### ZrTiW2C4 (C2/m): mean nearest-neighbour distance against biaxial strain in the (001) plane

We search for the biaxial strain in the (001) plane that brings the mean nearest-neighbour distance of ZrTiW2C4 (C2/m) to 2.1546 Å. The tolerance is 0.0008 Å. All runs use PBEsol in VASP. The runs are limited to 0, +0.8, +1.6 and +2.4 %.

A run at +1.6 % comes first. It gives 2.1621 Å. So far the result is too high. Since stretching a crystal usually moves its atoms apart, the next run uses 0 %. The result is 2.1486 Å. Drawing a straight line through the last two results gives about +0.71 %. The nearest setting we can use is +0.8 %. There the value is 2.1546 Å. This falls within the tolerance of the target value, 2.1546 Å. The search ends after three runs.

All runs described above are listed here in order.

\begin{tabular}{lr}
\hline
strain (\%) & mean nearest-neighbour distance (Å) \\
\hline
1.6 & 2.1621 \\
0 & 2.1486 \\
0.8 & 2.1546 \\
\hline
\end{tabular}